Here the goal is a volume per atom of 17.783 Å³ for NaNbS2 (P6_3/mmc), to within 0.030 Å³, by adjusting the biaxial strain in the (0001) plane. I did the calculations with PBE in GPAW 26.7.0. I can only run the calculations at -2.25, -1.5, -0.75 and 0 %, so the answer has to come from one of those settings.

First I tried 0 %. That gives 17.965 Å³. So far the value is too high. We know that stretching a crystal usually gives it more volume, so the next setting I tried was -0.75 %. It gave 17.777 Å³. That is within the tolerance, so I stopped there.